The search ran over 12 crystals that contain nitrogen, looking for an effective hole mass of 0.226 mₑ within 0.010 mₑ. Candidates were calculated one after another with WC in SIESTA 5.4.2. Before any of this, the crystal structures had been relaxed with PBE.

Earlier calculations had already given us the band gap of all the candidates. They are listed here.

| candidate | structure | band gap (eV) |
|---|---|---|
| Sc2AlGaIn2N6 | Pmm2 | 1.4 |
| Sc4GaInN6 | Pmmn | 0.9 |
| GaAlN2 | Pmn2_1 | 2.8 |
| ScGaInN3 | Imm2 | 1.0 |
| Sc2GaN3 | Immm | 0.8 |
| ScGaIn2N4 | P3m1 | 0.8 |
| Ga6PN5 | P31m | 1.1 |
| Ga6P5N | P31m | 0.5 |
| Al2GaInN4 | Pm | 1.6 |
| Si3Ge3N8 | R-3m | 1.4 |
| Si2GeN4 | P2_1/m | 3.4 |
| Cd2SiSnN4 | Pc | 0.6 |

We relied on a trend from earlier results for crystals that contain nitrogen: a larger band gap mostly came with a larger effective hole mass.

1. We picked GaAlN2 to start with, and it came out at 0.578 mₑ.
2. The value was too high. Next came Sc2AlGaIn2N6, a crystal with a smaller band gap (1.4 eV), and it gave 0.476 mₑ.
3. To bring the value down, the next pick had a smaller band gap. It was Ga6P5N, whose band gap was 0.5 eV, and the result was 0.228 mₑ.

This was the crystal we wanted, so we stopped there.